This search determines the share of Rb replaced by Ag that brings the Young's modulus of RbBr (rock salt) to 30.0 GPa (tolerance 0.6 GPa). Each run is a PBEsol calculation in Quantum ESPRESSO. Runs are available only at 0, 25, 50, 75 and 100 %.

The first run, at 50 %, gives 23.6 GPa. Too low, but one run gives no direction. A second run at 0 % yields 17.9 GPa. Since the value moved away from the target, 75 % on the other side comes next and yields 27.8 GPa. A linear estimate from the last two runs puts the target near 92 %. The closest setting available is 100 %, and it yields 29.9 GPa. Result: 100 %, with 29.9 GPa, meets the target of 30.0 GPa.